We want to find the share of Se replaced by S at which the band gap of InSe (single layer) comes to 1.532 eV, to within 0.010 eV, using LDA calculations in FLEUR. Before these calculations, the structures had already been relaxed with r2SCAN. The setup allows runs at 0, 25, 50, 75 and 100 % only, and nothing in between.

The first run, at 25 %, gives 1.409 eV. The value is below the target. With only one point we cannot yet see the direction, so the next run was at 0 %, giving 1.359 eV. Taking a straight line through the last two runs, we expect the target near 86 %. The run at 75 %, the nearest setting available, gives 1.534 eV. This lies close enough to the target value of 1.532 eV, so no further runs are needed.